Using the chgnet package with CHGNet 0.3.0, we change the biaxial strain in the (001) plane for ZnRh2O4 (spinel) until its mean nearest-neighbour distance lies within 0.0010 Å of 2.0579 Å. No setting other than -2, -1, 0, +1 and +2 % can be run.

At -2 %, the first result is 2.0350 Å. The value so far is too low. Since stretching a crystal usually moves its atoms apart, the next setting is -1 %, which gives 2.0396 Å. A straight line through the last two results points to roughly +3.0 %. We take +2 %, the nearest setting available, and get 2.0580 Å. That meets the target 2.0579 Å within the tolerance. Search complete after three runs.